## Solution: tuning the mean nearest-neighbour distance of Ba2SrZr2SnO9 (P3m1) through the pressure

Question: for which pressure is the mean nearest-neighbour distance of Ba2SrZr2SnO9 (P3m1) equal to 2.1950 Å, within 0.0030 Å? I settle it with calculations at the rigid-ion Morse level in LAMMPS. The settings available to me are 0, 4, 8, 12 and 16 GPa, and nothing in between.

At 0 GPa I obtain 2.2405 Å. With the value too high, I use the fact that pressure usually brings the atoms closer together and pick 4 GPa next. This gives 2.2233 Å.

I draw a straight line through the last two results. It meets the target near 10.6 GPa, so I run at 12 GPa, the closest setting, and get 2.1940 Å. This is within the tolerance, so the search ends here after three runs.